Calculations with r2SCAN in GPAW serve to find the share of Na replaced by Li that brings the volume per atom of NaI (rock salt) to 29.1 Å³, to within 0.3 Å³. Calculations are available only at 0, 25, 75 and 100 %, so the answer must be chosen from these settings.

The search begins at 25 % with a value of 32.4 Å³. The result lies above the target, but one run cannot tell which way the setting should move. A run at 75 % gives 29.2 Å³. With this result inside the tolerance, the search stops.